For CaTi2PbO6 (R3m), the question is which biaxial strain in the (0001) plane brings the band gap to 2.29 eV within 0.01 eV. Calculations with PBEsol in ABINIT were used to find out. For this part of the report, the only settings that could be modelled were -3, -2, -1 and 0 %.

I started at 0 %, which gives 2.40 eV.
The first run used the setting at one end of the available range, and the value it gave was too high. This meant that only the settings on one side of it were left to try, so the next run used −2 %, which gave 2.29 eV.
Since this is within the tolerance, the search stopped at this point, having taken two runs.